Searching crystals that contain germanium for a chosen effective hole mass

Among 13 crystals that contain germanium, which has an effective hole mass of 0.6 mₑ? We accept a deviation of 0.1 mₑ. The effective hole mass comes from optB86b-vdW calculations in VASP, one candidate at a time. PBEsol was used for the relaxation that preceded these calculations.

From earlier calculations, the candidates have these band gaps:

```
candidate          band gap (eV)
Si7Ge3 (Imm2)               0.42
Ge2N2O (Cc)                 2.52
Ba2ZrGeO6 (Amm2)            2.19
ZrGePb2O6 (Amm2)            2.51
HfSi2GeO8 (Pm)              2.01
Li4SiGeO6 (Cm)              4.28
Ge3C5 (P-43m)               1.18
Si7Ge (Amm2)                0.51
Ba2SiGeF12 (C2/m)           6.16
Zn2GeO3 (P3m1)              0.47
CsGeI3 (R3m)                0.77
Sr2ZrGeO6 (Amm2)            2.45
Ba2GeSnF12 (C2/m)           5.36
```

Earlier results for crystals that contain germanium link the two properties: a larger band gap usually means a larger effective hole mass. We use this to choose. The first candidate is HfSi2GeO8. Its effective hole mass comes out as 1.6 mₑ. That is too high. So we take a crystal with a smaller band gap: Si7Ge3, at 0.42 eV. It gives 0.2 mₑ. The last two results, joined by a straight line, point to a band gap of about 0.87 eV. Nearest among the remaining crystals is CsGeI3, with 0.77 eV. Its result is 0.2 mₑ. The value is too low. Next comes Ge3C5, whose band gap is larger, at 1.18 eV. It gives 0.5 mₑ. The target was 0.6 mₑ, and this crystal meets it. We stop after four runs.